The task is to find the biaxial strain in the (010) plane that brings the effective hole mass of GeSn3O8 (Pmmm) to 1.958 mₑ, within 0.009 mₑ. Each run uses mBJ in VASP. The calculations use crystal structures relaxed beforehand with another method, r2SCAN. Runs are possible at -1, -0.5, 0, +0.5 and +1 % only.

The first run, at 0 %, gives 1.996 mₑ.

That exceeds the target. To learn which way to go, a second run at -1 % follows and returns 1.963 mₑ. The value falls within the tolerance of the target, which ends the search.